**Si (diamond): finding the right share of Si replaced by Al for a target lattice parameter a**

Here's the question. At what share of Si replaced by Al does the lattice parameter a of Si (diamond) reach 5.464 Å, within 0.002 Å? We answer it with SevenNet-0 calculations in SevenNet. Runs are possible at 0, 1.85, 3.12 and 6.25 %. That's the full list.

The first run is at 6.25 %, and it gives 5.497 Å. The first run used the extreme setting. Its value came out too high. That leaves one direction. We try 3.12 % and get 5.480 Å. A linear estimate from the last two runs says about 0.2 %. Closest available is 0 %. It gives 5.463 Å. That does it. The value at 0 % is 5.463 Å, within range of 5.464 Å.

Let's put all the runs in one table, first to last.

```
share replaced (%)  a (Å)
6.25                5.497
3.12                5.480
0                   5.463
```